# Share of Nb replaced by V as a means of adjusting the lattice parameter a of Ta3Nb3AsP5 (Cm)

We searched for the share of Nb replaced by V at which the lattice parameter a of Ta3Nb3AsP5 (Cm) equals 11.7782 Å to within 0.0200 Å. All runs used MACE-MPA-0 as implemented in MACE. Only the settings 0, 33.3, 66.7 and 100 % can be computed.

The initial run at 33.3 % resulted in 11.8355 Å.

The result exceeded the target. A second run at 100 % was needed to see which way to move, and it gave 11.6606 Å.

A straight line through the last two runs reaches the target at about 55 %. The nearest available setting is 66.7 %, which gave 11.7413 Å.

The search ends without a suitable setting. The neighbouring settings 33.3 % and 66.7 % bracket the target of 11.7782 Å. Both results lie outside the tolerance. The nearer result is 11.7413 Å, obtained at 66.7 %. Linear interpolation places the target at about 54 %.